**Selecting from crystals that contain silicon by density**

Using UPET 0.3.1 with PET-OMat-S, we screen 11 crystals that contain silicon one by one for a density of 4.98 g/cm³ within 0.20 g/cm³.

Known values of mean atomic mass for all candidates are given below.

| candidate | structure | mean atomic mass (u) |
|---|---|---|
| BaScInSi2 | Cmmm | 70.7 |
| MoSiC2 | P3m1 | 37.0 |
| NiPd2PtSi3Ge | Pm | 77.9 |
| Pd2Pt4Si3 | Amm2 | 119.7 |
| Si2Ge7Sn3 | Cm | 76.7 |
| Co4NiSi10 | I4/m | 38.4 |
| Ni3Pd2IrSi3 | Amm2 | 73.9 |
| CoPt2Si6 | I4/mmm | 68.6 |
| Si5SnPbC5 | Cm | 43.9 |
| NiIrSiGe | Pm | 87.9 |
| ZrHfSiGeS2 | Pmm2 | 72.4 |

Earlier results for crystals that contain silicon show that a higher mean atomic mass mostly goes with a higher density, which guides the choice.

ZrHfSiGeS2 is tried first, with a density of 6.96 g/cm³. To lower the result, the next candidate has a lower mean atomic mass: CoPt2Si6 at 68.6 u, yielding 7.56 g/cm³. CoPt2Si6 departs from the expected trend, moving away from the target. Factors beyond the mean atomic mass matter, and the search continues. Since the value lies above the target, we turn to Si5SnPbC5, whose mean atomic mass is lower at 43.9 u. It gives 5.35 g/cm³. Joining the last two results by a straight line gives a mean atomic mass of about 39.8 u for the target. Co4NiSi10, with 38.4 u, is nearest and gives 4.96 g/cm³. The search stops here: this is the crystal sought.